The aim was a volume per atom of 14.49 Å³ for LaLuO3 (Pnma), within 0.01 Å³, by adjusting the strain along [001] under uniaxial stress. All runs were PBEsol calculations in VASP. The set-up only allows runs at 0, +1, +2 and +3 %, so I can't check any intermediate values.

At +1 %, the starting point, the result was 14.45 Å³. Because stretching a crystal usually gives it more volume, a value that is too low tells you which side of the range to search. I therefore went to +2 % and got 14.49 Å³. So +2 % does the job, giving 14.49 Å³ against the target of 14.49 Å³, and it took two runs.